In this exercise we look for the pressure at which BaF2 (Pnma) has a volume per atom of 16.7 Å³, within 0.1 Å³. The calculations are done with PBEsol in the unnamed plane-wave code. In this exercise the calculations can be carried out only at the settings -2, -1, 0, 0.7, 1.5, 3, 5, 7.5 and 10 GPa, so the answer must be chosen from among these values.

A first calculation at 0 GPa yields 17.5 Å³. So far the value is too high. Since pressure lowers the volume per atom, the next setting should lie on the side that corrects this, and we therefore try 3 GPa, which gives 16.7 Å³. The result is within the tolerance of the target, so we stop here, having made two runs.